Which share of Mg replaced by Zn gives NaMgAs (P4/nmm) the wanted mean nearest-neighbour distance

Finding the share of Mg replaced by Zn at which the mean nearest-neighbour distance of NaMgAs (P4/nmm) is 2.776 Å, within 0.002 Å, took several PET-OMAD-S calculations in UPET, which I describe below. I should add that I can only run the calculations at 0, 25, 50, 75 and 100 % and at nothing in between.

The first setting was 75 %, with a result of 2.733 Å.
Since the result was too low and one point alone gives no direction, I added a run at 25 %, which came out at 2.757 Å.
Going on in the same direction, to 0 %, seemed the natural next step, since the last one had not gone far enough. The result there was 2.777 Å.
Since this lies within the tolerance, the search was complete after three runs.
An interpolation between the runs puts exactly 2.776 Å at around 1.3 %.